### Worked example: tuning the bulk modulus of MgTe (wurtzite) through the share of Te replaced by S

For MgTe (wurtzite), we look for the share of Te replaced by S at which the bulk modulus comes to 50.08 GPa, allowing a deviation of 1.00 GPa. Each run uses PBEsol in VASP. Calculations are available only at the following settings: 0, 25, 50, 75 and 100 %.

Starting at 0 %, the calculation yields 36.47 GPa. Our first choice was an extreme setting, and it produced a value that is too low. Only one side of the range is left to search. Running 50 % gives 41.98 GPa. That step went the right way but not far enough, so the next run is at 100 %, further on. It gives 58.26 GPa. The linear estimate from the last two runs is about 75 %. Taking the nearest setting, 75 %, we find 49.89 GPa. Since this result is within the tolerance of the target, no further run is needed.